A target surface energy among films that contain iron

Target: a surface energy of 2.496 J/m², within 0.060 J/m², among 11 films that contain iron. Candidates were calculated one by one with PBEsol in GPAW 26.7.0. Earlier calculations give the mean nearest-neighbour distance of each candidate:

```
candidate      crystal structure    film  mean nearest-neighbour distance (Å)
Fe3W(111)             Cu3Au type   6.2 Å                                 2.50
Fe2B(101)                 I4/mcm   6.4 Å                                 2.06
FeCoNi(100)                 C2/m  18.1 Å                                 2.45
Fe2Si(10-10)               P-3m1  10.1 Å                                 2.34
MnFeNiPd(110)               P4mm   5.7 Å                                 2.47
CrFeB2(010)               Pmc2_1   8.1 Å                                 1.92
MnFeCoPt(110)               P4mm   8.0 Å                                 2.45
FeCoSi2(100)                P2_1   4.4 Å                                 2.27
FeGe(001)                  P2_13   6.9 Å                                 2.36
BaFe2As2(101)             I4/mmm   7.5 Å                                 2.51
NbFeCoSi(110)              F-43m   4.1 Å                                 2.36
```

Earlier results for films that contain iron suggest that the surface energy is mostly lower where the mean nearest-neighbour distance is larger, and the search uses this as a guide.

For Fe2B(101), the first candidate, the surface energy is 3.133 J/m². The value is too high, so the next candidate, FeCoSi2(100), has a larger mean nearest-neighbour distance (2.27 Å). It yields 2.467 J/m². This is the crystal sought, so the search ends here.